## Finding the biaxial strain in the (111) plane that gives RbAlO2 (Fd-3m) a target in-plane stress

The target here is an in-plane stress of -1.64 GPa for RbAlO2 (Fd-3m), accepted within 0.30 GPa. Runs at different values of the biaxial strain in the (111) plane are calculated with PBEsol in GPAW 26.7.0 until one meets it. No run can be made at settings other than -1.6, -0.8, +0.8 and +1.6 %.

The search starts at +1.6 %, where the result is 3.31 GPa. A result that is too high can be corrected with a known relation, namely that more stretching needs more tensile stress. Following it, the search continues at -0.8 %, which gives -1.77 GPa. The search is complete after two runs, because this value is within the tolerance. An interpolation between the runs puts the point of exactly -1.64 GPa at about -0.739 %.